Which share of Ru replaced by Pt gives AlRu (CsCl type) a density of 12.57 g/cm³, within 0.20 g/cm³? Runs with LAK in VASP settle it. The search is limited to 0, 37.5, 62.5, 87.5 and 100 %, as runs at other settings are not possible.

A run at 87.5 % yields 12.10 g/cm³. This falls short of the target. To find the direction, a second run is made at 62.5 %. The result is 11.05 g/cm³.

A straight line through the last two runs reaches the target at about 99 %. The nearest available setting is 100 %, which gives 12.60 g/cm³. This meets the target of 12.57 g/cm³ within the tolerance, and the search ends after three runs.

All runs described above are collected here in the order of execution.

| share replaced (%) | density (g/cm³) |
|---|---|
| 87.5 | 12.10 |
| 62.5 | 11.05 |
| 100 | 12.60 |